Which of the crystals that contain titanium meets a formation energy target

Target formation energy −0.36 eV/atom, tolerance 0.08 eV/atom, among 16 crystals that contain titanium. Calculations one candidate at a time, PBEsol in SIESTA. Candidates and their mean nearest-neighbour distance from prior calculations:

| candidate | mean nearest-neighbour distance (Å) |
|---|---|
| HfTiW2Si4 (Pm) | 2.5149 |
| Ti2CoNiPd2Si2 (Pm) | 2.4338 |
| TiNbN2 (P4/mmm) | 2.1519 |
| TiTaAl9Mo (Fmm2) | 2.6789 |
| CsTi2P2 (I4/mmm) | 2.7083 |
| Ti2AlN3 (P6_3mc) | 1.9356 |
| Ti3TaSi4 (Pmmm) | 2.5860 |
| ZrTiSiGe (Pm) | 2.5816 |
| La2TiPbO6 (P4/mmm) | 2.1578 |
| Ti3Cu4 (I4/mmm) | 2.5543 |
| Ti3CoS6 (R-3) | 2.3244 |
| ZrTiSi2 (Pmc2_1) | 2.5315 |
| Cs2TiF6 (P-3m1) | 2.1515 |
| Hf3Ti2NbN6 (Amm2) | 2.1503 |
| Ti3VS6 (R-3) | 2.3941 |
| Ti2SiGe (Pmmm) | 2.6186 |

Guide for the search: in crystals that contain titanium, earlier results pair a larger mean nearest-neighbour distance mostly with a higher formation energy.

Starting with Ti3Cu4, the formation energy comes out as −0.14 eV/atom.

Since the value is above the target, HfTiW2Si4 follows, with its smaller mean nearest-neighbour distance of 2.5149 Å. It gives −0.43 eV/atom.

HfTiW2Si4 meets the target with −0.43 eV/atom, after two runs.